Finding a crystal with a set work function among films with (100) faces that contain tellurium

Among 10 films with (100) faces that contain tellurium, we look for one with a work function of 5.210 eV, within 0.080 eV. The work function is calculated with r2SCAN in the unnamed plane-wave code for one candidate after another.

Below is the mean nearest-neighbour distance of each candidate, taken from earlier calculations.

| candidate | crystal structure | film | mean nearest-neighbour distance (Å) |
|---|---|---|---|
| In3SbTe2(100) | Immm | 6.5 Å | 2.97 |
| Cu2SnTe3(100) | Imm2 | 6.5 Å | 2.56 |
| Cu3SbTe4(100) | I-42m | 9.0 Å | 2.56 |
| Sc5GeTe4(100) | I4/m | 13.7 Å | 2.76 |
| La4InTe3(100) | I4/mmm | 16.0 Å | 3.20 |
| LaScTe(100) | P4/nmm | 6.7 Å | 3.12 |
| Cu2SiTe3(100) | Imm2 | 6.3 Å | 2.50 |
| ZrGeTe(100) | P4/nmm | 3.8 Å | 2.74 |
| Ni3Te2(100) | P2_1/m | 12.2 Å | 2.50 |
| La2SbTe3(100) | P4/nmm | 6.6 Å | 3.13 |

For films with (100) faces that contain tellurium, earlier results suggest that mean nearest-neighbour distance and work function mostly move in opposite directions. A candidate with a larger mean nearest-neighbour distance is therefore likely to have a smaller work function, and we choose accordingly.

Our first candidate, La4InTe3(100), has a work function of 3.058 eV. Since we are below the target, we choose a crystal with a smaller mean nearest-neighbour distance. Cu2SiTe3(100), at 2.50 Å, gives 5.234 eV. We have found it: Cu2SiTe3(100), with 5.234 eV, after two runs.